Calculations with PBEsol in VASP were used to determine the biaxial strain in the (0001) plane at which AlGaInP3 (P3m1) attains a density of 3.687 g/cm³, within 0.008 g/cm³. Within this study, runs can be made at 0, +1, +2 and +3 % and at no other setting.

The first run, at 0 %, gives 3.845 g/cm³. At this stage the result was too high. It is known that stretching a crystal usually lowers its density, so +1 % was chosen next, giving 3.789 g/cm³. The linear estimate from the last two runs is about +2.8 %. Choosing the nearest setting, +3 %, gives 3.682 g/cm³. After three runs, the setting +3 % gives 3.682 g/cm³, which meets the target of 3.687 g/cm³.